Screen of crystals that contain hafnium by bulk modulus

Among 13 crystals that contain hafnium, one with a bulk modulus within 7.0 GPa of 228.9 GPa is sought. Calculations with PBE in the unnamed plane-wave code are run for one candidate at a time.

From earlier calculations, the candidates have the following values of the volume per atom.

| candidate | volume per atom (Å³) |
|---|---|
| HfMoCN (P-3m1) | 11.50 |
| La2ZrHfO7 (Imma) | 14.49 |
| Ba2Hf2S3O3 (Fmmm) | 19.86 |
| Ba4ZrHf2PbO12 (I4/mmm) | 15.25 |
| Sr2HfFeO6 (Fm-3m) | 12.38 |
| HfNbCrN3 (P3m1) | 10.61 |
| Hf2Si2PCl (P4mm) | 17.21 |
| ZrHfC2 (P4/mmm) | 12.81 |
| HfPdWSi (Pmmm) | 16.14 |
| HfSiC2 (P6_3mc) | 13.30 |
| HfPdBi (I4mm) | 22.29 |
| HfGe2SnO8 (Cm) | 12.54 |
| HfVN2 (Pmmn) | 10.21 |

The choice of candidates follows a pattern seen in earlier results for crystals that contain hafnium: a larger volume per atom mostly comes with a lower bulk modulus.

A first calculation for Ba2Hf2S3O3 yields a bulk modulus of 102.5 GPa.

The result falls short of the target. Moving to a smaller volume per atom, the next candidate is Sr2HfFeO6 (12.38 Å³), which gives 167.7 GPa.

Since the value is below the target, a candidate with a smaller volume per atom is chosen: HfNbCrN3, at 10.61 Å³. Its result is 228.1 GPa.

This is the crystal that was looked for, so the search ends here.